Search among crystals of three elements for a target estimated Vickers hardness

Among 11 crystals of three elements, one with an estimated Vickers hardness of 5.73 GPa, within 0.10 GPa, was sought. Candidates were calculated one after another with LDA in Quantum ESPRESSO.

For reference, the candidates' bulk moduli from earlier calculations were as follows.

| candidate | bulk modulus (GPa) |
|---|---|
| Al4AsP3 (P-43m) | 86.5 |
| B2PN (P-4m2) | 241.8 |
| Al3AsP2 (I-4m2) | 85.1 |
| Al4AsP3 (R3m) | 86.2 |
| Al4Sb3As (P-43m) | 60.4 |
| In3AsP2 (I-4m2) | 67.6 |
| Ga3As2P (I-4m2) | 79.7 |
| Al4SbAs3 (P-43m) | 69.7 |
| Al4Sb3As (P3m1) | 59.9 |
| Al3As2P (I-4m2) | 80.3 |
| Al3As2P (Imm2) | 80.3 |

Earlier data on crystals of three elements linked a higher bulk modulus with a higher estimated Vickers hardness in most cases. This relation, limited to crystals of three elements, directed the search.

1. For Al3As2P (Imm2), the first candidate, the result was 6.54 GPa.
2. Too high. A lower bulk modulus was sought, and Ga3As2P, at 79.7 GPa, gave 7.36 GPa.
3. Against expectation, Ga3As2P moved the result away from the target, showing that the bulk modulus did not account for everything. The search continued. Since the value exceeded the target, In3AsP2 was chosen for its lower bulk modulus of 67.6 GPa. Its result was 4.81 GPa.
4. A linear estimate from the last two results placed the target near a bulk modulus of 72.0 GPa. The closest candidate left was Al4SbAs3, at 69.7 GPa, which gave 5.72 GPa.

This was the crystal sought, and the search for 5.73 GPa ended after four runs.